The task is to find the biaxial strain in the (111) plane at which ZrN (rock salt) has a Fermi velocity of 10.364 ×10⁵ m/s, to within 0.009 ×10⁵ m/s, using calculations with AM05 in VASP. The calculations in this exercise can only be run at the following settings: -2.4, -1.6, -0.8 and 0 %.

Our first run is at 0 %, and it comes out at 10.407 ×10⁵ m/s. Since the first run already sat at an end of the range and came out too high, the search can only move the other way. -0.8 % gives 10.364 ×10⁵ m/s. The result is within the accepted tolerance, so we can stop.